**Biaxial strain in the (0001) plane as a control parameter for the minimum direct gap of In6WO12 (R-3)**

At which biaxial strain in the (0001) plane does In6WO12 (R-3) reach a minimum direct gap of 2.19 eV, within 0.01 eV? We determine this by LDA calculations with VASP. The calculations used structures that had first been relaxed with PBEsol. For this question, only the settings -1.5, -0.75, 0, +0.75 and +1.5 % are open to us in the runs.

At +1.5 %, the first calculation gives 2.10 eV.
The first run used a setting at one end of the available range, and its result came out too low. Only settings on one side are left to try, so the next run uses 0 %. It gives 2.15 eV.
The last two runs, joined by a straight line, point to roughly -1.20 %. At -1.5 %, the nearest setting available, the result is 2.19 eV.
With this, the target of 2.19 eV is met within the tolerance, and the search stops.